Finding the pressure that gives Ca2Zn3O5 (Immm) the wanted band gap

Using SIESTA 5.4.2 with PBEsol, I searched for the pressure at which the band gap of Ca2Zn3O5 (Immm) comes to 0.744 eV, within 0.005 eV. Calculations were possible at 0, 4, 8 and 16 GPa, and at no other settings.

Run 1 at 0 GPa comes out at 0.640 eV.

First run: an extreme setting, and the value is too low. There is nothing further out in that direction, so the search moves the other way. 4 GPa gives 0.668 eV.

The last two runs, joined by a straight line, hit the target at roughly 14.9 GPa. 16 GPa is the nearest setting I can use, and it gives 0.745 eV.

That meets the target of 0.744 eV within the tolerance. The search is finished.